**Tuning the ionisation energy of Al2GaSb2As (Imm2) by thickness of a film with (100) faces**

The ionisation energy of Al2GaSb2As (Imm2) is to reach 5.202 eV, within 0.010 eV, by a suitable choice of thickness of a film with (100) faces. Calculations with r2SCAN in GPAW 26.7.0 find it. We may compute the crystal at 4.3, 6.4, 8.6 and 10.7 Å and at no other setting.

A first run at 4.3 Å yields 5.463 eV.

Too high already at the end setting: this leaves only the settings on one side. Trying 6.4 Å next gives 5.246 eV.

Right direction, but not far enough. Going on to 10.7 Å gives 5.168 eV.

The target lies between the results at 6.4 Å and 10.7 Å, so 8.6 Å, between the two, comes next. It gives 5.206 eV.

This matches 5.202 eV within the tolerance, which ends the search.